Which of 10 crystals of space group P4/mmm that contain sulfur has a linear thermal expansion coefficient at 300 K of 16.14 ×10⁻⁶/K, within 0.30 ×10⁻⁶/K? We compute the linear thermal expansion coefficient at 300 K one candidate at a time with PBEsol in VASP.

From earlier calculations, the candidates have the following bulk moduli:

| candidate | bulk modulus (GPa) |
|---|---|
| Cd3SnS4 | 76.3 |
| Sr2TeS | 41.9 |
| LaYS2 | 95.4 |
| Sr2SeS | 48.9 |
| Mg2SeS | 71.5 |
| K4SeS | 18.7 |
| Ba2SeS | 43.1 |
| BaCaS2 | 52.1 |
| Ca2SeS | 56.4 |
| Y2PS | 98.3 |

For crystals of space group P4/mmm that contain sulfur, earlier results mostly pair a higher bulk modulus with a smaller linear thermal expansion coefficient at 300 K, and this guides the search.

For Sr2TeS, the first candidate, the result is 19.29 ×10⁻⁶/K. Too high. Next is Ca2SeS, with the higher bulk modulus of 56.4 GPa, giving 14.46 ×10⁻⁶/K. A straight line through the last two results puts the target at a bulk modulus of about 51.4 GPa. Closest among those left is BaCaS2 (52.1 GPa), which gives 18.46 ×10⁻⁶/K. The search ends without a match. The results so far and the search rule put the wanted bulk modulus between 52.1 GPa and 56.4 GPa, and no untried candidate falls in that range. The closest result was that of Ca2SeS, at 14.46 ×10⁻⁶/K.